Search among crystals of space group P6/mmm for a wanted volume per atom

Of 13 crystals of space group P6/mmm, which reaches a volume per atom of 15.318 Å³ (tolerance 0.600 Å³)? Each candidate is calculated in turn with PBEsol in GPAW 26.7.0. Known in advance for all candidates: the mean atomic mass.

\begin{tabular}{lr}
\hline
candidate & mean atomic mass (u) \\
\hline
YAl3Ni2 & 47.9 \\
LuRu3B2 & 83.3 \\
WO3 & 58.0 \\
CuC6 & 19.4 \\
ScB2 & 22.2 \\
YCu5 & 67.8 \\
VB2 & 24.2 \\
NbB2 & 38.2 \\
LiGa2 & 48.8 \\
YIn3Si2 & 81.6 \\
BaGa2 & 92.3 \\
YCo4B & 55.9 \\
ZrFe6Si6 & 45.8 \\
\hline
\end{tabular}

Guide for the search: in crystals of space group P6/mmm, earlier results pair a higher mean atomic mass mostly with a larger volume per atom.

1. First candidate: ZrFe6Si6, with a volume per atom of 12.075 Å³.
2. Since the value is below the target, WO3 follows, with its higher mean atomic mass of 58.0 u. It gives 14.991 Å³.

This crystal is the one sought. Search complete.